I want to know at which pressure the density of Au4NCl (I-4m2) reaches 14.7 g/cm³, within 0.1 g/cm³. I answer this with LDA calculations in SIESTA. The available runs cover 0, 4, 8 and 16 GPa and nothing in between.

Starting at 0 GPa, I obtain 13.2 g/cm³. At this point the value was too low, and it is known that pressure raises the density. Following that, I tried 4 GPa, which gave 13.6 g/cm³.

Drawing a straight line through the last two results puts the target at about 15.0 GPa. At 16 GPa, the nearest setting I can use, the result is 14.6 g/cm³. This result meets the target within the tolerance, and three runs were enough.